Finding the pressure that gives NaYS2 (R-3m) a chosen band gap

We seek the pressure at which NaYS2 (R-3m) has a band gap of 1.946 eV, to within 0.008 eV, and determine it with LDA calculations in GPAW. Calculations are available only at the following settings: 0, 0.5, 1 and 2 GPa.

The first run, at 1 GPa, gives 1.965 eV. The value is too high. Since one run alone does not show which way to go, we make a second at 0.5 GPa, which gives 1.986 eV. The last step went the wrong way, so the next run is made on the other side, at 2 GPa. It gives 1.923 eV. No available setting reaches 1.946 eV within the tolerance. The target lies between the results for the neighbouring settings 1 GPa and 2 GPa, but neither result is close enough. The closer of the two is 1 GPa, with 1.965 eV. A straight line between the two results reaches the target at about 1.45 GPa.